Our aim was to locate the pressure at which CdPbTeSe (R3m) has a change in volume per atom of -6.659 %, allowing a deviation of 0.300 %, and we did this through a series of r2SCAN calculations in GPAW. The set of settings we were able to run comprises 1.5, 3, 4.5 and 6 GPa and nothing else.

Our starting point was 3 GPa, where the calculation gave -4.859 %. That was higher than wanted, but one run could not show which way to go, so we probed at 4.5 GPa as well and found -6.867 %. That is close enough to the target of -6.659 %, and no further runs were needed. Interpolating between the runs, we estimate that exactly -6.659 % would be reached at about 4.34 GPa.